Problem: find one of 12 crystals of space group Fm-3m that contain tin with a volume per atom of 26.131 Å³, allowing 1.000 Å³. Calculations use PET-OMat-S in UPET, one candidate at a time.

The table lists the known mean atomic mass of every candidate.

| candidate | mean atomic mass (u) |
|---|---|
| Na2SnCl6 | 41.93 |
| Fe3Sn | 71.56 |
| Ba2ZrSnO6 | 58.06 |
| Sr2TiSnO6 | 43.78 |
| Cs2SnI6 | 127.33 |
| Ti3Sn | 65.58 |
| MnNi6Sn | 65.73 |
| Rb2SnBr6 | 85.45 |
| Si3Sn | 50.74 |
| Cs2SnCl6 | 66.36 |
| Cs2SnBr6 | 95.99 |
| SrSnBi2O6 | 72.03 |

Among crystals of space group Fm-3m that contain tin, a higher mean atomic mass mostly goes with a larger volume per atom, according to earlier results. The search uses this rule.

For MnNi6Sn, the first candidate, the calculation gives 12.133 Å³. This is too low, so a crystal with a higher mean atomic mass is tried next: Cs2SnBr6, whose mean atomic mass is 95.99 u. It gives 39.838 Å³. Linear estimate from the last two points: a mean atomic mass of about 81.02 u. The closest remaining candidate is Rb2SnBr6, at 85.45 u, which gives 37.282 Å³. This result is too high. A crystal with a lower mean atomic mass is tried next. That is Cs2SnCl6, with a mean atomic mass of 66.36 u. It gives 34.588 Å³. The search stops here after four runs. The rule and the data collected up to this point place the mean atomic mass of the wanted crystal between 65.73 u and 66.36 u, and none of the remaining candidates falls in that range. Of all results, Cs2SnCl6's value of 34.588 Å³ came closest.